Using PBEsol in Quantum ESPRESSO 7.5, we calculate the basal-plane phonon-limited electron mobility at 300 K of 12 crystals that contain sulfur one at a time until one lies within 20.00 cm²/(V s) of 275.53 cm²/(V s). For the mobility, the bands were fitted to HSE06 in VASP, and the electron–phonon couplings come from a GGA in Quantum ESPRESSO. Known values of the effective electron mass from earlier calculations are given for all candidates in the table below.

```
candidate,structure,electron mass (mₑ)
MgS,wurtzite,0.26
MgCdSeS,R3m,0.15
BPS4,I-4,2.05
LiScS2,R-3m,0.52
CdZnS2,P-4m2,0.14
CdZnS2,P3m1,0.14
Zn2TeS,P-4m2,0.12
CdZnS2,R3m,0.14
MgCdS2,R3m,0.18
Cd2SeS,P-4m2,0.07
YInSeS,R3m,0.54
KYS2,R-3m,0.54
```

Within crystals that contain sulfur, earlier results show that the basal-plane phonon-limited electron mobility at 300 K is mostly lower when the effective electron mass is larger. Candidates are chosen with this in mind. The search begins with KYS2, which gives 38.77 cm²/(V s). This is too low, so the next candidate has a smaller effective electron mass: Cd2SeS, with 0.07 mₑ. It gives 544.03 cm²/(V s). The last two results, joined by a straight line, point to an effective electron mass near 0.32 mₑ. Running MgS, whose effective electron mass of 0.26 mₑ is the nearest among those left, gives 205.39 cm²/(V s). A straight line through the last two results puts the target at an effective electron mass of about 0.22 mₑ. Of those left, MgCdS2 comes nearest (0.18 mₑ), and it gives 274.23 cm²/(V s). With this result the target of 275.53 cm²/(V s) is met, and the search among the crystals is complete.